We determine the share of In replaced by Pd for which the density of states near the Fermi level of In2Au (antifluorite) comes to 0.41 states/eV per atom, within 0.02 states/eV per atom, by a sequence of calculations with PBEsol in the unnamed plane-wave code. At settings other than 0, 12.5, 50, 87.5 and 100 %, no runs could be done.

The first run, at 0 %, gives 0.33 states/eV per atom. Since the search began at an end of the range and the result there is too low, only one side of the range is left to examine. The calculation at 12.5 % gives 0.41 states/eV per atom. This lies within the tolerance, and the search ends after two runs.